For 8 crystals that contain indium, the question is which one has a band gap of 1.103 eV, give or take 0.060 eV. The band gap of each candidate is calculated in turn with PBEsol+U in Quantum ESPRESSO 7.5. The geometries come from an earlier relaxation with PBEsol.

Known values of mean atomic mass for all candidates are listed here.

\begin{tabular}{lrr}
\hline
candidate & structure & mean atomic mass (u) \\
\hline
ScZnInO4 & R3m & 41.31 \\
Zn2In2CdO6 & R3m & 51.71 \\
ZnIn2Te4 & I-4 & 115.06 \\
MgAlInO4 & R3m & 32.87 \\
InCuO2 & R-3m & 52.59 \\
ZnAlInO4 & R3m & 38.74 \\
AlInCdO4 & R3m & 45.46 \\
In2CdTe4 & I-4 & 121.78 \\
\hline
\end{tabular}

The choice of candidates follows a pattern seen in earlier results for crystals that contain indium: a higher mean atomic mass mostly comes with a smaller band gap.

The search begins with AlInCdO4, which gives 0.995 eV. Too low. The search turns to ZnAlInO4, whose mean atomic mass of 38.74 u is lower, and finds 2.079 eV. The last two results, joined by a straight line, point to a mean atomic mass near 44.79 u. Next is ScZnInO4, whose mean atomic mass of 41.31 u is the closest remaining. The result is 2.007 eV. Search result: no match. Based on the results so far and the rule that guided the search, the wanted crystal should have a mean atomic mass between 41.31 u and 45.46 u, but none of the untried candidates falls in that range. The closest value came from AlInCdO4, at 0.995 eV.